At which strain along [100] under uniaxial stress does the volume per atom of MgZnO2 (Cm) come to 11.795 Å³, within 0.006 Å³? Calculations with rigid-ion Morse in LAMMPS are used to answer this. Calculations are available only at the following settings: -1.5, -0.75, 0, +0.75 and +1.5 %.

Starting at 0 %, the result is 11.844 Å³. It is known that stretching a crystal usually gives it more volume. With the current value too high, the next run therefore uses -1.5 % and returns 11.784 Å³.

Since the target falls between the values at -1.5 % and 0 %, -0.75 % is tried next. It gives 11.815 Å³. The search ends without a suitable setting. The target of 11.795 Å³ lies between the results for the adjacent settings -1.5 % and -0.75 %, yet both fall outside the tolerance. The closer of the two is -1.5 %, with 11.784 Å³. A straight line between them reaches the target at roughly -1.23 %.